# Looking through crystals that contain niobium for the right longitudinal speed of sound

This search goes through 10 crystals that contain niobium looking for a longitudinal speed of sound of 8.3 km/s, within 0.1 km/s. We run MACE-MPA-0 in MACE on one candidate at a time.

From previous calculations we know the volume per atom for every candidate. Here they are:

| candidate | volume per atom (Å³) |
|---|---|
| NbAl2SbO8 (Cm) | 12.2 |
| TiNbMo2N4 (P3m1) | 10.1 |
| NbMoN2 (Imm2) | 10.5 |
| NbAl10W (P312) | 15.4 |
| Ta2Nb4C3 (C2/m) | 14.0 |
| NbRh3 (Cu3Au type) | 15.0 |
| Ti3NbC4 (R-3m) | 10.5 |
| Ti3NbAl12 (Im-3m) | 15.6 |
| Ba2HfNbO6 (P4/mmm) | 14.6 |
| TiTaNb2Re4 (P2_1/m) | 16.0 |

For crystals that contain niobium, past results suggest that a lower longitudinal speed of sound usually comes with a larger volume per atom. We pick candidates with that in mind.

We began with TiTaNb2Re4, whose longitudinal speed of sound comes out at 5.5 km/s.

Since we fell short, the next candidate is NbMoN2, whose volume per atom is smaller at 10.5 Å³. It comes out at 8.3 km/s.

This is the one we were looking for, found after two runs.